### Searching crystals that contain gallium for a target band gap

We look for a crystal with a band gap of 2.67 eV, give or take 0.20 eV, among 13 crystals that contain gallium. Each candidate is calculated in turn with PBE0 in VASP. All structures used here were first relaxed with LDA. The table below lists the mean atomic mass of each candidate, which is already known.

\begin{tabular}{lr}
\hline
candidate & mean atomic mass (u) \\
\hline
AlGa2InO6 (R3) & 37.7 \\
GaInAg2Te4 (Fmm2) & 113.8 \\
Sc3GaN4 (Cmmm) & 32.6 \\
GaAl3N4 (P3m1) & 25.8 \\
GaIn2P3 (Imm2) & 65.4 \\
GaInAs2 (P-4m2) & 83.6 \\
GaIn2P3 (Cm) & 65.4 \\
GaInP2 (P3m1) & 61.6 \\
GaN (wurtzite) & 41.9 \\
Ga3SbAs2 (P3m1) & 80.1 \\
ScAlGaInO6 (R3) & 35.2 \\
Ga2InAs3 (Imm2) & 79.8 \\
YScGa2N4 (P2/m) & 41.2 \\
\hline
\end{tabular}

In crystals that contain gallium, as earlier results show, the band gap mostly decreases as the mean atomic mass becomes higher. This served as our guide in the search.

We start with GaN, which gives 4.13 eV.

Since the value is too high, the next choice is GaIn2P3 (Imm2), with a higher mean atomic mass of 65.4 u. Its result is 2.56 eV.

This crystal is the one the search was after. Finding it took two runs in total.